Among 12 crystals of space group R-3m, one with a bulk modulus of 48 GPa is sought. The tolerance is 10 GPa. Candidates are calculated one after the other with MACE-MPA-0 in MACE.

Each candidate already has a calculated mean nearest-neighbour distance. The values are as follows.

```
candidate  mean nearest-neighbour distance (Å)
Hf3Nb2C5                                  2.29
NbGeO4                                    2.12
Mg2SeS                                    2.66
Ta2V2WC5                                  2.15
KAsO2                                     2.35
Ti3N2                                     2.08
Hf2V2WC5                                  2.17
Cd6Sb3As                                  2.84
ScAlN2                                    2.13
Zr2CO                                     2.31
TiTaNb2N4                                 2.16
KLuTe2                                    3.17
```

Earlier results for crystals of space group R-3m show a trend. Those with a larger mean nearest-neighbour distance mostly have a lower bulk modulus. This guides the choice. The rule applies only to crystals of space group R-3m. First candidate: ScAlN2. The calculation gives 215 GPa. That is too high. The next candidate has a larger mean nearest-neighbour distance. It is Mg2SeS, with a mean nearest-neighbour distance of 2.66 Å. It gives 69 GPa. A straight line through the last two results puts the target at a mean nearest-neighbour distance of about 2.74 Å. Of the remaining candidates, Cd6Sb3As comes nearest, at 2.84 Å. It gives 34 GPa. In total, three runs were made. None produced the wanted crystal. Judging by the results and the guiding rule, the mean nearest-neighbour distance sought lies between 2.66 Å and 2.84 Å. No remaining candidate has a mean nearest-neighbour distance in that span. The closest value, 34 GPa, belongs to Cd6Sb3As.